## Search over biaxial strain in the (001) plane for a chosen band gap in Zr3HfO8 (P-4m2)

Question: at which biaxial strain in the (001) plane does the band gap of Zr3HfO8 (P-4m2) reach 3.907 eV, within 0.020 eV? Answered by calculations with PBE in CP2K 2026.2. Before these calculations, each structure was relaxed with PBEsol. Only the following settings are open for runs: 0, +0.5, +1 and +1.5 %.

Initial setting 0 %. Result: 4.122 eV. The starting setting was the end of the available range, and its value was too high. The search can move in one direction only. Next: +0.5 %, giving 4.018 eV.

Straight-line estimate: +1.03 %. Next run at the nearest available setting, +1 %. Result 3.913 eV. The target was 3.907 eV, and this result is within tolerance. Done.